Determination of the strain along [0001] under uniaxial stress at which Ga2AsP (R3m) attains a target volume per atom

It was to be determined at which strain along [0001] under uniaxial stress the volume per atom of Ga2AsP (R3m) comes to 22.6 Å³ within 0.1 Å³. Calculations were performed with MACE at the MACE-MPA-0 level. Runs are available at -1.5, 0, +1.5 and +3 % only.

A first calculation was made at -1.5 %, yielding 22.0 Å³.
A value that is too low has been obtained up to this point. Since stretching a crystal usually gives it more volume, the setting +1.5 % is selected next, and the result is 22.4 Å³.
According to a straight line through the last two runs, the target lies at about +3.0 %. The closest setting available, +3 %, gave 22.6 Å³.
This lies within the tolerance, and the search is ended.

A record of the runs, in the order in which they were made, is given below.

| strain (%) | volume per atom (Å³) |
|---|---|
| -1.5 | 22.0 |
| 1.5 | 22.4 |
| 3 | 22.6 |